What biaxial strain in the (001) plane gives NaAgO (half-Heusler) an in-plane stress of −3.339 GPa, within 0.300 GPa? PBEsol calculations in VASP provide the answer. The choice is limited to -2, -1, +1 and +2 %, since runs are possible only there.

At −1 %, the first run gives −1.558 GPa.

So far the result is too high, and more stretching needs more tensile stress. The search therefore continues with −2 %, giving −3.224 GPa.

The search therefore ends, since the result is within the tolerance.